Question: at which pressure does the minimum direct gap of InCuO2 (P6_3/mmc) reach 0.752 eV, within 0.010 eV? Answered by calculations with PBEsol in VASP. Runs can be set up at 0, 2, 4 and 8 GPa. Intermediate settings are not possible.

Initial setting 0 GPa. Result: 0.691 eV. The starting setting was the end of the available range, and its value was too low. The search can move in one direction only. Next: 4 GPa, giving 0.797 eV. A linear estimate gives about 2.3 GPa. Run at 2 GPa, nearest possible: 0.746 eV. That meets the target 0.752 eV within tolerance. Search stopped after three runs.